The aim was a volume per atom of 22.4 Å³ for In4BP5 (Cm), within 0.2 Å³, by adjusting the share of In replaced by Al. All runs were vdW-DF-C09 calculations in SIESTA 5.4.2. The set-up only allows runs at 0, 25, 50, 75 and 100 %, so I can't check any intermediate values.

To begin with I did a run at 100 % and got 18.8 Å³. The opening run took the setting at one limit of the range and fell short. Every remaining candidate therefore lay on one side, and 75 % came next, giving 19.6 Å³. Since the value moved towards the target without reaching it, I carried on in the same direction to 50 %, which gave 20.5 Å³.

Still short of the target, though heading the right way, so I pushed on to 25 % and got 21.5 Å³. Drawing a straight line through the last two results gives about 3 % for the target. The closest setting I could use was 0 %, and there the result was 22.5 Å³. That falls within the tolerance, so no further runs were needed.

Below is a summary of each run mentioned above, kept in the order I ran them.

| share replaced (%) | volume per atom (Å³) |
|---|---|
| 100 | 18.8 |
| 75 | 19.6 |
| 50 | 20.5 |
| 25 | 21.5 |
| 0 | 22.5 |